Tuning the density of Al6CuIr (P-6m2) by pressure

At which pressure does the density of Al6CuIr (P-6m2) reach 5.58 g/cm³, within 0.01 g/cm³? We answer this with calculations using optB88-vdW in CP2K. The available settings are 0, 1.5, 3 and 6 GPa. Values between them cannot be run.

At 0 GPa, the first run gives 5.51 g/cm³. At this point the result is too low. It is known that pressure raises the density. Applying this, the next setting is 3 GPa, and the run gives 5.66 g/cm³.

The linear estimate from the last two runs is about 1.4 GPa. At 1.5 GPa, the nearest available setting, the result is 5.58 g/cm³. The result meets the target of 5.58 g/cm³ within the tolerance. The search stops here.